**Searching crystals that contain tellurium for a chosen Young's modulus**

The aim is to find, among 11 crystals that contain tellurium, one with a Young's modulus of 43.3 GPa, within 3.0 GPa. Candidates are calculated one after another with PBE+D3(BJ) in the unnamed plane-wave code.

The table below gives the volume per atom of every candidate, taken from earlier calculations.

| candidate | volume per atom (Å³) |
|---|---|
| Ga4TeSeS2 (P3m1) | 24.210 |
| Ga4Te3Se (P-6m2) | 28.641 |
| InTe (C2/m) | 30.532 |
| ScSbTe2S (R3m) | 27.258 |
| WTeS (P6_3mc) | 20.412 |
| GaTlTeSe (P-6m2) | 30.477 |
| BiSbTe2S (R3m) | 29.669 |
| ZrTeSe (P3m1) | 26.463 |
| ZrTe5 (Cmcm) | 32.215 |
| W2Te3Se (P-3m1) | 23.112 |
| In8TeSe6S (R3m) | 29.744 |

Among crystals that contain tellurium, a larger volume per atom mostly goes with a lower Young's modulus, according to earlier results. The search uses this as a guide.

The first calculation, for ZrTe5, gives 30.9 GPa. The result is below the target. A crystal with a smaller volume per atom is next, InTe at 30.532 Å³, and it gives 42.6 GPa. The result meets the target value 43.3 GPa. This crystal is the one sought, found after two runs.